Goal: the biaxial strain in the (001) plane that brings the volume per atom of HfC (rock salt) to 12.11 Å³, within 0.03 Å³. Each run is a calculation with PBEsol in GPAW. The calculations can be set up at -1, 0, +1 and +2 %, and at no other settings.

At +2 % the result is 12.70 Å³. The value so far is too high. Since stretching a crystal usually gives it more volume, the next run moves to 0 %, which gives 12.30 Å³. Linearly, the last two runs point to about -1.0 %. The run at -1 %, as close as the settings allow, gives 12.10 Å³. This lies within the tolerance of the target, so the search ends here.